Suppose a longitudinal speed of sound of 3.828 km/s is required, within 0.080 km/s. Which of 13 crystals of space group I-4m2 that contain sulfur provides it? We calculate candidates one at a time, using UPET with PET-OMat-S.

The candidates, with their known mean atomic mass, are:

| candidate | mean atomic mass (u) |
|---|---|
| Cd3SeS2 | 80 |
| Zn2HgS3 | 71 |
| Hg3SeS2 | 124 |
| Mg3Se2S | 44 |
| Hg5Se3S2 | 130 |
| Zn5Te2S3 | 68 |
| Hg5TeSe2S2 | 135 |
| Cd5Se2S3 | 82 |
| Be2Cd3TeS4 | 61 |
| Hg5TeS4 | 126 |
| MgZn2Se2S | 58 |
| Zn3SeS2 | 57 |
| Cd5TeSe2S2 | 91 |

For crystals of space group I-4m2 that contain sulfur, a higher mean atomic mass mostly goes with a lower longitudinal speed of sound, as earlier results show. We use this to choose. For Hg3SeS2, the first candidate, the result is 3.045 km/s. Too low, then. Next is Cd5TeSe2S2, whose mean atomic mass of 91 u is lower, and it yields 3.591 km/s. A straight line through the last two results puts the target at a mean atomic mass of about 77 u. Of the remaining candidates, Cd3SeS2 (80 u) comes nearest and gives 3.861 km/s. This is the crystal we were looking for, so the search ends.